This section determines the biaxial strain in the (0001) plane for which the effective hole mass of NaLiS2 (P6_3/mmc) is 0.73 mₑ within 0.01 mₑ. All runs use PBEsol in GPAW. Runs are available at -3, -1.5, 0, +1.5 and +3 % and at no intermediate or further settings.

At 0 %, the first calculation gives 0.70 mₑ. Because the value is too low and one point does not give the direction, the next run is at -1.5 %. The result is 0.67 mₑ. A linear estimate from the last two results gives about +1.5 %. The closest setting that can be used is +1.5 %, and it gives 0.73 mₑ. This meets the target within the tolerance. The search stops here, with three runs made in total.